Take 12 crystals that contain gallium. We're looking for a bulk modulus of 166.08 GPa, to within 6.00 GPa. We compute one candidate at a time, with PET-OMAD-S in UPET 0.3.1. Each candidate has a known formation energy from earlier calculations. They are listed below.

| candidate | formation energy (eV/atom) |
|---|---|
| Ga2In4Sb3P3 (P3m1) | -0.13 |
| Li2GaPb (P4/mmm) | -0.24 |
| GaMoSi (P3_212) | -0.39 |
| Sc4Al3GaN8 (Pm) | -1.50 |
| GaCdPd10As2 (Pmmm) | -0.45 |
| GaB2SbN2 (Cm) | -0.43 |
| Y2Sc3GaN6 (R3) | -1.56 |
| LiGa (Fd-3m) | -0.34 |
| LuYGaN3 (P3m1) | -1.17 |
| NaLi2Ga2 (I4/mmm) | -0.04 |
| Ga3SbP2 (P3m1) | -0.25 |
| Ga6Sb5P (Cm) | -0.14 |

Earlier results on crystals that contain gallium tell us something. Formation energies and bulk moduli mostly move in opposite directions there. A higher formation energy points to a lower bulk modulus. That guides the search. The first run is Sc4Al3GaN8, and it gives 214.09 GPa. Too high. So next we want a higher formation energy. That's LuYGaN3, at -1.17 eV/atom. It gives 179.43 GPa. That's above the target. We go for a higher formation energy: GaCdPd10As2, with -0.45 eV/atom. Result: 164.11 GPa. That matches 166.08 GPa. This is the one. It took three runs.